Finding the pressure that gives PbTiO3 (cubic perovskite) the wanted density

At which pressure does the density of PbTiO3 (cubic perovskite) reach 8.38 g/cm³, within 0.03 g/cm³? Calculations with RPBE in GPAW are used to find out. The accessible settings are limited to 0, 3, 6 and 12 GPa.

Run one is made at 0 GPa and gives 7.85 g/cm³. So far the result is too low. It is known that pressure raises the density. The search therefore moves to 6 GPa, which gives 8.13 g/cm³. The last two runs, joined by a straight line, meet the target near 11.4 GPa. Of the available settings, 12 GPa is closest. It gives 8.38 g/cm³. The search ends here, after three runs. The result is within the tolerance.

All runs are collected in the following table, in chronological order.

```
pressure (GPa)  density (g/cm³)
0                          7.85
6                          8.13
12                         8.38
```